### Search for a target volume per atom among crystals that contain antimony

The aim is to find, among 14 crystals that contain antimony, a crystal whose volume per atom equals 34.61 Å³ to within 0.40 Å³. Candidates are evaluated successively by LDA calculations with CP2K 2026.2.

The candidates and their known mean atomic mass are listed as follows.

<table>
<tr><th>candidate</th><th>structure</th><th>mean atomic mass (u)</th></tr>
<tr><td>Ga3InSb4</td><td>P-43m</td><td>101.38</td></tr>
<tr><td>AlGaBi2Sb4</td><td>I-42m</td><td>125.21</td></tr>
<tr><td>Hg2SbBr</td><td>R3m</td><td>150.71</td></tr>
<tr><td>GaSb</td><td>I-4m2</td><td>95.74</td></tr>
<tr><td>In2SbAs</td><td>P3m1</td><td>106.58</td></tr>
<tr><td>KMgSb</td><td>P4/nmm</td><td>61.72</td></tr>
<tr><td>CuSbSe2</td><td>P3m1</td><td>85.81</td></tr>
<tr><td>AlSb</td><td>Pa-3</td><td>74.37</td></tr>
<tr><td>Sb2O3</td><td>Fd-3m</td><td>58.30</td></tr>
<tr><td>Ga2InSbAs2</td><td>Imm2</td><td>87.64</td></tr>
<tr><td>Al2InSb3</td><td>Imm2</td><td>89.01</td></tr>
<tr><td>GeBiSbTe4</td><td>R-3m</td><td>130.54</td></tr>
<tr><td>Al4SbAs2P</td><td>R3m</td><td>51.31</td></tr>
<tr><td>In2SbP</td><td>R-3m</td><td>95.59</td></tr>
</table>

As earlier results for crystals that contain antimony show, candidates whose mean atomic mass is higher usually have a volume per atom that is larger as well. The search is steered by this trend.

The initial candidate, AlSb, returns a volume per atom of 25.87 Å³. With the result too low, AlGaBi2Sb4 is selected for its higher mean atomic mass (125.21 u). Its calculated value is 34.34 Å³. Accordingly, this is the crystal in question, and the search ends here.